For ZrTaCN (P3m1), the volume per atom is to be brought to 11.14 Å³, within 0.01 Å³, by varying the biaxial strain in the (0001) plane. Calculations with PET-OMAD-S in UPET 0.3.1 supply the values. No setting other than -1.5, -1, -0.5 and 0 % is available for a run.

Run one is made at −1.5 % and gives 11.10 Å³.

The value so far is too low. Since stretching a crystal usually gives it more volume, the next setting is −1 %. It gives 11.17 Å³. The results for −1.5 % and −1 %, two neighbouring settings, enclose the target of 11.14 Å³, yet neither is within the tolerance. No setting is found. The best available is −1 %, with 11.17 Å³. Linear interpolation between the two suggests about −1.21 %.